LiCl (rock salt): setting the band gap by changing the thickness of a film with (110) faces

For LiCl (rock salt), the thickness of a film with (110) faces is changed until the band gap is 6.28 eV, within 0.03 eV. All runs are done with HSE06@PBE in GPAW. Relaxation of the structures was done earlier, with PBEsol. Only the values 5.4, 9, 12.6 and 16.1 Å can be sampled in the calculations.

The search begins at 12.6 Å, which gives 6.37 eV. This is too high. One run does not show which way to go, so a second run is made at 16.1 Å. It gives 6.40 eV. That step went the wrong way. Turning back, the run at 9 Å gives 6.27 eV. This is within the tolerance of the target. The search ends here.